To establish the strain along [001] under uniaxial stress that gives AlRu (CsCl type) a density of 8.108 g/cm³, within 0.005 g/cm³, a series of PBEsol calculations is run in the unnamed code. Calculations are available only at -3.6, -2.4, -1.2 and 0 %.

At 0 %, the starting point, the calculation gives 8.070 g/cm³.
Stretching a crystal usually lowers its density, as is known. As the value so far is too low, the search continues with -2.4 %, which produces 8.141 g/cm³.
On a linear estimate from the last two points, the target would be met at about -1.3 %. A run at -1.2 %, the nearest setting available, gives 8.106 g/cm³.
The value is thus close enough to the target of 8.108 g/cm³, and the search concludes.

For reference, all runs are collected in the table below in chronological order.

```
strain (%)  density (g/cm³)
0                     8.070
-2.4                  8.141
-1.2                  8.106
```